For In6SbAs2P3 (P-4m2), we seek the pressure that brings the volume per atom to 24.980 Å³, allowing a deviation of 0.100 Å³. The values come from VASP 6.6.1 calculations with PBEsol. Calculations are available at 0, 2, 4, 6 and 8 GPa and at no other settings.

The first run, at 0 GPa, gives 27.773 Å³.

It is known that pressure lowers the volume per atom. Given a value that is too high, the search turns to 4 GPa, where the result is 26.128 Å³.

According to a straight line through the two most recent results, the target lies at about 6.8 GPa. Since the nearest setting available is 6 GPa, the next run is made there and gives 25.496 Å³.

The linear estimate from the last two runs is about 7.6 GPa, and the nearest available setting, 8 GPa, yields 24.923 Å³.

With this result inside the tolerance, the search stops here, having taken four runs.